### A target maximum zone-centre phonon frequency without LO shift among crystals of space group P-3m1

The goal is to find, among 10 crystals of space group P-3m1, a crystal whose maximum zone-centre phonon frequency without LO shift is 240.3 cm⁻¹ to within 20.0 cm⁻¹. The maximum zone-centre phonon frequency without LO shift was computed with LDA in SIESTA, candidate by candidate.

Earlier calculations give the following mean nearest-neighbour distance for the candidates:

| candidate | mean nearest-neighbour distance (Å) |
|---|---|
| WTeSe | 2.601 |
| GaAu2BiO4 | 2.067 |
| SiSn | 2.531 |
| Ga2Ge2Se5 | 2.637 |
| Al2SeS2 | 2.262 |
| ZrTi2N3 | 2.133 |
| Ge2Bi2Se5 | 2.828 |
| In3Cu2 | 2.681 |
| Ca2MgS3 | 2.697 |
| ZrTiS4 | 2.470 |

What helps here is that, in earlier results for crystals of space group P-3m1, a larger mean nearest-neighbour distance has mostly come with a lower maximum zone-centre phonon frequency without LO shift. So the mean nearest-neighbour distance can guide which one to check.

The first calculation is for Al2SeS2. It gives 519.6 cm⁻¹. Too high. Moving to a larger mean nearest-neighbour distance, the next candidate is In3Cu2 (2.681 Å), which gives 190.6 cm⁻¹. Going by a straight line through the last two results, the target sits at roughly 2.618 Å in mean nearest-neighbour distance. Next is WTeSe (2.601 Å), the closest match left, at 284.4 cm⁻¹. From the last two results, a linear estimate gives a mean nearest-neighbour distance of about 2.639 Å. Of the remaining crystals, Ga2Ge2Se5 is nearest with 2.637 Å. Its result is 233.2 cm⁻¹. Ga2Ge2Se5 meets the target with 233.2 cm⁻¹, against 240.3 cm⁻¹, after four runs.